For 12 crystals that contain gallium, the question is which one has a volume per atom of 29.32 Å³ within 0.70 Å³. Runs use PET-MAD-S 1.6 with UPET, one crystal at a time.

The candidates and their mean atomic masses, known in advance:

| candidate | mean atomic mass (u) |
|---|---|
| Ga2AsN3 (R3) | 43 |
| Al2Ga4SbAs5 (Pm) | 69 |
| Y3ScGa2N6 (Cm) | 45 |
| GaInSbN (R3m) | 80 |
| YAl2Ga3N6 (P3m1) | 36 |
| Ga2In2SbN3 (Pm) | 67 |
| GaAl3As4 (Cm) | 56 |
| AlGa3In2As6 (C2) | 76 |
| Ga2InSb2P (I-4m2) | 88 |
| TaGaC2 (R3m) | 69 |
| Ga6SbAs3P2 (P3m1) | 69 |
| ZnGa2Te4 (I-4) | 102 |

Within crystals that contain gallium, earlier data link a higher mean atomic mass with a larger volume per atom in most cases. This guides the choice, and the rule is not applied beyond crystals that contain gallium. Starting with Ga2AsN3, the calculated volume per atom is 12.47 Å³. Below target, so a higher mean atomic mass is needed. ZnGa2Te4, at 102 u, gives 30.65 Å³. Too high: the search moves to a lower mean atomic mass, choosing Ga2InSb2P (88 u). The result is 27.67 Å³. Search result: none. The expected mean atomic mass lies between 88 u and 102 u, according to the search rule and the values computed so far. None of the untried candidates has a mean atomic mass in this range. The closest value, 30.65 Å³, belongs to ZnGa2Te4.